Exercise: tuning the mean nearest-neighbour distance of MgZnO2 (Pmma) through the biaxial strain in the (100) plane

Exercise: find the biaxial strain in the (100) plane for which the mean nearest-neighbour distance of MgZnO2 (Pmma) equals 1.982 Å to within 0.004 Å. We use PBE+D3(BJ), as implemented in VASP. The calculations are limited to the settings -2, -1, 0, +1 and +2 %.

Step 1: run at 0 %. The value is 2.001 Å. Physics helps here: stretching a crystal usually moves its atoms apart. The current value is too high. So we move to −2 %. Its result is 1.960 Å.

From the last two points, a straight line predicts the target at roughly −0.9 %. We choose −1 %, which is closest. The result is 1.980 Å. This lies within the tolerance, so we are done.